This part concerns TaNbP2 (Cm). Using PBE calculations in GPAW, I search for the pressure at which its density is 9.00 g/cm³, give or take 0.02 g/cm³. For this question I am limited to the settings 0, 3, 6 and 12 GPa, and I cannot place runs between them.

I started at 3 GPa, which gives 8.87 g/cm³.

The value so far was too low. Since pressure raises the density, I moved to 12 GPa, on the side this points to, and obtained 9.23 g/cm³.

The linear estimate from the last two runs is about 6.3 GPa. At 6 GPa, the nearest setting I can use, the result is 9.00 g/cm³.

With that, the target of 9.00 g/cm³ is met within the tolerance, after three runs in total.

The table below lists all the runs I have described so far, in the order I made them.

| pressure (GPa) | density (g/cm³) |
|---|---|
| 3 | 8.87 |
| 12 | 9.23 |
| 6 | 9.00 |